## Value of the strain along [010] under uniaxial stress for a chosen density in ZnCdW2O8 (P2)

The task is to find the strain along [010] under uniaxial stress at which ZnCdW2O8 (P2) has a density of 7.91 g/cm³, within 0.01 g/cm³, using PBEsol in VASP. Calculations are available only at the following settings: 0, +1, +2 and +3 %.

The first run, at +1 %, gives 7.88 g/cm³. The value so far is too low. Since stretching a crystal usually lowers its density, the next run uses 0 %, which gives 7.91 g/cm³. The target of 7.91 g/cm³ is thus met within the tolerance, and the search stops here.